Screening of crystals of space group R3m for a chosen value of the volume per atom

The aim is to find, among 12 crystals of space group R3m, one with a volume per atom of 24.8 Å³ to within 0.5 Å³. I compute the volume per atom for one candidate at a time using MACE-MPA-0+D3(BJ) in MACE. For guidance, the table below gives the known mean atomic mass of each candidate.

| candidate | mean atomic mass (u) |
|---|---|
| CsLiTaNbO6 | 50.97 |
| Mg5Zn3S8 | 35.88 |
| RbNaCl2O8 | 25.61 |
| ZnGa2S4 | 47.58 |
| MgZn3CdO5 | 41.28 |
| Ga3BP4 | 42.98 |
| Zn2Pb3SeS4 | 95.96 |
| Li4GaIn3Se8 | 67.11 |
| AlGaIn3P5 | 59.60 |
| MgZn3CdTe5 | 97.09 |
| Cd2SeS | 83.96 |
| Al4GaSb4P | 69.57 |

Earlier results for crystals of space group R3m show that those with a higher mean atomic mass mostly have a larger volume per atom. I use this trend to guide the choice of the next candidate.

MgZn3CdTe5 is calculated first and gives 30.8 Å³.

With the result above the target, I move to Al4GaSb4P, whose mean atomic mass of 69.57 u is lower. The calculation gives 26.9 Å³.

A linear estimate from the last two points gives a mean atomic mass of about 54.75 u. I therefore calculate CsLiTaNbO6, with 50.97 u the closest remaining, and get 13.7 Å³.

A straight line through the last two results puts the target at a mean atomic mass of about 66.61 u. Of the remaining candidates, Li4GaIn3Se8 (67.11 u) comes closest and gives 24.9 Å³.

This crystal matches the target of 24.8 Å³ within the tolerance, so it is the one I was looking for. The search took four runs.